### The biaxial strain in the (110) plane at which FeNiPt2 (P4/mmm) reaches the wanted volume per atom

We looked for the biaxial strain in the (110) plane that brings the volume per atom of FeNiPt2 (P4/mmm) to 13.53 Å³, with a tolerance of 0.03 Å³, using PBEsol in VASP 6.6.1. The runs were limited to 0, +1, +2 and +3 %, so no other settings were available to us.

At 0 %, the result is 13.18 Å³. Our current value is too low. From physics we expect that stretching a crystal usually gives it more volume. Following that, we chose +1 %, and it gave 13.35 Å³.

A linear estimate based on the last two runs gives about +2.1 %. We ran +2 %, as close to that as possible, and obtained 13.53 Å³. This meets the target of 13.53 Å³ within the tolerance, which ends the search.